Reaching a target mean nearest-neighbour distance for K2TaNbO6 (Amm2) by adjusting the biaxial strain in the (001) plane

Here is our question. At which biaxial strain in the (001) plane does the mean nearest-neighbour distance of K2TaNbO6 (Amm2) reach 2.0917 Å, within 0.0030 Å? We answer it with PBEsol calculations in VASP. Keep in mind that only a few settings are available. They are -1.5, -0.75, 0, +0.75 and +1.5 %.

Let us start with 0 %. The result is 2.1185 Å. The current value is too high. Here the physics helps, since stretching a crystal usually moves its atoms apart. The next setting is therefore -1.5 %. It gives 2.0907 Å. We have hit the target within the tolerance. The search is over. The runs also allow an interpolation. It puts the setting for exactly 2.0917 Å at about -1.446 %.